PBE calculations in VASP 6.6.1 are used to find the pressure at which Ti5Nb2C3N4 (R3m) has a volume per atom of 9.99 Å³, to within 0.03 Å³. The available settings are 0, 4, 8 and 16 GPa, and no runs can be made at other values.

Starting at 4 GPa, the result is 10.05 Å³.
Current value: too high. It is known that pressure lowers the volume per atom. This points to 8 GPa as the next setting, and it gives 9.91 Å³.
The search ends without a match. 4 GPa and 8 GPa are neighbours among the available settings, and their results bracket 9.99 Å³ without either falling within the tolerance. Closest is 4 GPa, with 10.05 Å³. Linear interpolation puts the target at about 5.7 GPa.